Pb3SeO6 (Cmcm): setting the mean nearest-neighbour distance by pressure

Sought here is the pressure that gives Pb3SeO6 (Cmcm) a mean nearest-neighbour distance of 1.9523 Å within 0.0008 Å. The values come from r2SCAN+rVV10 in the unnamed code. Sampling is restricted to 0, 1.5, 3 and 6 GPa, with nothing in between.

Starting at 0 GPa yields 1.9611 Å. Next is 1.5 GPa, chosen because pressure usually brings the atoms closer together and the value so far is too high. It gives 1.9560 Å. Drawing a straight line through the last two points puts the target near 2.6 GPa, so 3 GPa comes next and gives 1.9518 Å. This falls within the tolerance, so the search for 1.9523 Å ends with three runs.